Among 8 crystals of space group P3m1, I looked for one with a volume per atom of 22.923 Å³ within 0.200 Å³, calculating the volume per atom with AM05 in VASP for one candidate at a time.

I list below the mean atomic mass of each candidate, which is known in advance.

\begin{tabular}{lr}
\hline
candidate & mean atomic mass (u) \\
\hline
InAuS2 & 94 \\
CdHgSeS & 106 \\
YAl4BN6 & 24 \\
InAuSe2 & 117 \\
MgCuSe2 & 61 \\
GaAlAs2 & 62 \\
InAuTe2 & 142 \\
SiGe3 & 61 \\
\hline
\end{tabular}

Earlier results for crystals of space group P3m1 show that those with a higher mean atomic mass mostly have a larger volume per atom. I used this trend to guide the choice of candidates.

1. I began with CdHgSeS and found a volume per atom of 27.149 Å³.
2. This is too high, so I turned to a crystal with a lower mean atomic mass: InAuS2, whose mean atomic mass is 94 u. It gave 25.255 Å³.
3. That is too high. Moving to a lower mean atomic mass, I calculated GaAlAs2, whose mean atomic mass is 62 u, and found 22.889 Å³.

The crystal thus meets the criterion, and the search was complete after three runs.